We looked for a crystal among 14 crystals that contain arsenic whose maximum zone-centre phonon frequency without LO shift is 179.97 cm⁻¹, within 20.00 cm⁻¹, calculating one candidate at a time using PBE in CP2K.

The mean atomic mass of every candidate is already known and is listed below.

```
candidate            mean atomic mass (u)
Al2Ga2Sb3As (P-4m2)                  79.2
B2SbAs (P-4m2)                       54.6
Ca2AuAs (Heusler)                    88.0
Ga2AsP (P3m1)                        61.3
HgAsSe2 (R-3m)                      108.4
In3AsP2 (I-4m2)                      80.2
In3As2P (Imm2)                       87.5
Al3AsP2 (I-4m2)                      36.3
Sr2AsH (P4/mmm)                      62.8
GaInAsP (R3m)                        72.6
CaLiGaAs2 (P3m1)                     53.3
Ga2SbAs (P3m1)                       84.0
AsPS4 (I-4)                          39.0
Nb3V3As2 (R32)                       72.7
```

For crystals that contain arsenic, previous calculations suggest a simple rule: where the mean atomic mass is higher, the maximum zone-centre phonon frequency without LO shift is mostly lower. The next candidate is picked accordingly. The first candidate is CaLiGaAs2, whose maximum zone-centre phonon frequency without LO shift comes out at 370.49 cm⁻¹. That is too high, so a crystal with a higher mean atomic mass comes next: Nb3V3As2, with a mean atomic mass of 72.7 u. It gives 281.76 cm⁻¹. Drawing a straight line through the two most recent results gives a mean atomic mass of roughly 95.0 u. Among those left, Ca2AuAs (88.0 u) is nearest, and its result is 189.75 cm⁻¹. That settles it. This crystal is the one looked for, after three runs in total.